This search determines the share of Na replaced by Cu that brings the formation energy of Na3CaYS4 (P-43m) to −1.3472 eV/atom, within 0.0300 eV/atom. Calculations use PET-OMAD-S and are performed in UPET. Runs are available only at the following settings: 0, 33.3, 66.7 and 100 %.

The first run is made at 100 % and gives −0.8508 eV/atom.

The initial run, at the outermost available setting, gave a value that is too high. One side of the range is left. 33.3 % is tried next and yields −1.2143 eV/atom.

A straight line through the last two runs reaches the target at about 9 %. The nearest available setting is 0 %, which gives −1.3528 eV/atom.

This meets the target within the tolerance, which concludes the search.